Among 9 crystals of three elements, I'm looking for one whose formation energy comes to -0.468 eV/atom, within 0.090 eV/atom. Method: r2SCAN in GPAW, one candidate per run. Here is the known mean atomic mass for every candidate:

```
candidate         structure  mean atomic mass (u)
Mg2TeS                I-42d                 52.07
CoRu4Mo3                 C2                 93.88
TiWO5                  I4mm                 44.53
TaClF3     cubic perovskite                 54.68
Cd2SeS               Pmn2_1                 83.96
Pb5Se3S2               C2/m                133.70
LuNbO4             I4_1/amd                 55.31
CrCu2O4                Imma                 34.73
Ga5In2As7                Cm                 78.76
```

Earlier results for crystals of three elements show that those with a higher mean atomic mass mostly have a higher formation energy as well. That guides which candidate to try.

1. The first run is for Mg2TeS: -1.336 eV/atom.
2. Too low. Going to a higher mean atomic mass, I picked Ga5In2As7 (78.76 u), which gives -0.425 eV/atom.

This result fits, so this crystal is the answer and the search ends.